At which pressure does the lattice parameter a of Al3Cu2Ir (Fmm2) come to 4.6628 Å, within 0.0030 Å? To answer this, revPBE calculations are run in SIESTA at several settings. Calculations are possible at 0, 1.5, 3 and 6 GPa. Settings in between these values are not covered.

Starting at 0 GPa, the calculation returns 4.6757 Å.

A result that is too high can be corrected with a known relation, namely that pressure usually shortens the lattice parameters. Following it, the search continues at 1.5 GPa, which gives 4.6615 Å. With this result inside the tolerance, the workflow stops, having used two runs in total.